The question is at which biaxial strain in the (001) plane the mean nearest-neighbour distance of Li6MoSiO8 (Pm) reaches 1.810 Å, within 0.001 Å. I answered it with PBE calculations in CP2K. Settings other than -1.5, 0, +1.5 and +3 % cannot be run.

At 0 %, the first run gives 1.797 Å. The value so far is too low. Since stretching a crystal usually moves its atoms apart, the next run was +1.5 %, which gave 1.803 Å.

From a straight line through the last two points, the target falls at about +3.3 %. At +3 %, the nearest setting, the result is 1.810 Å. +3 % gives 1.810 Å, which meets the target. The search took three runs.